The biaxial strain in the (001) plane at which TaNb2VO8 (Cmm2) attains a prescribed density

The aim is to find the biaxial strain in the (001) plane at which the density of TaNb2VO8 (Cmm2) reaches 6.740 g/cm³ within 0.004 g/cm³. Each run uses PBEsol in VASP. Only the settings -1.5, -1, -0.5 and 0 % are available for calculation.

Starting at -1.5 %, the result is 6.768 g/cm³. The search has so far given a value that is too high. We used the fact that stretching a crystal usually lowers its density to choose the next setting. That setting is -0.5 %. The result is 6.710 g/cm³. The last two runs, joined by a straight line, point to about -1.02 %. The closest available setting, -1 %, gives 6.739 g/cm³. The deviation from 6.740 g/cm³ is within the tolerance. In total, the search took three runs.